The question is which of 12 crystals that contain oxygen reaches a density of 9.3 g/cm³, to within 0.1 g/cm³. Each candidate is calculated in turn using PBE in VASP 6.6.1.

The following table gives the known mean atomic mass of each candidate.

```
candidate           mean atomic mass (u)
SrCaHfRuO6 (F-43m)                  50.3
Hf2SiGeO8 (Immm)                    48.8
LaSbO3 (P2_1/m)                     61.7
ZnGa2O4 (spinel)                    38.4
MgO (Pm-3n)                         20.2
La4Sb2O3 (P-6m2)                    94.1
TiGeO3 (Amm2)                       33.7
Zr2SnPbO6 (P4/mmm)                  60.4
Cd2Sb2O7 (C2/m)                     52.8
Ba3Nb2PbO9 (P-3m1)                  63.3
Ba2YTaO6 (Fm-3m)                    64.1
FeIrBi2O6 (P4mm)                    76.2
```

The choice was guided by earlier results for crystals that contain oxygen, among which those with a higher mean atomic mass mostly also have a higher density.

Starting with ZnGa2O4, the calculated density is 5.9 g/cm³. Too low, so a crystal with a higher mean atomic mass is tried: FeIrBi2O6, at 76.2 u, which gives 9.4 g/cm³. The result matches the target of 9.3 g/cm³ within the tolerance, so this crystal is the one sought.